Target: a band gap of 0.841 eV for PbSe (rock salt), within 0.040 eV. Setting: thickness of a film with (110) faces. Method: LDA in Quantum ESPRESSO 7.5. For the record, PBE was used to relax the crystal structures before these values were calculated. For this, the options are 4.4, 8.8, 13.2 and 17.6 Å, with nothing outside that list.

At 17.6 Å, the first result is 0.734 eV. Run one used an extreme setting, and its value was too low. That leaves settings on one side only, and 13.2 Å comes next, giving 0.857 eV. That falls within tolerance, which finishes the search in two runs.